We want to know at what pressure the lattice parameter a of TaNbS5 (Amm2) comes to 4.69 Å, give or take 0.01 Å. To find out, we run PBE in GPAW 26.7.0. The settings we are able to run are 0, 1.5, 3 and 6 GPa, and no others.

Starting at 1.5 GPa, we obtain 4.75 Å.
The result so far is too high. Since pressure usually shortens the lattice parameters, the next run uses 3 GPa, which gives 4.73 Å.
A linear estimate from the last two runs points to about 6.0 GPa. We take 6 GPa, the closest available setting, and get 4.69 Å.
The result lies within the tolerance, which completes the search.